We have been determining, by calculation with PET-OMat-S in UPET, which biaxial strain in the (0001) plane gives Nb2CN (P-3m1) a density of 7.79 g/cm³ to within 0.02 g/cm³. Only the settings -1, 0, +1 and +2 % were available for runs, and no values between them have been computed.

Our starting point was +2 %, where the calculation gave 7.70 g/cm³. Since stretching a crystal usually lowers its density, and the value found so far was too low, the search shifted to +1 %, where the result was 7.80 g/cm³. The result matches the target of 7.79 g/cm³ within the tolerance, and with two runs made the search was finished.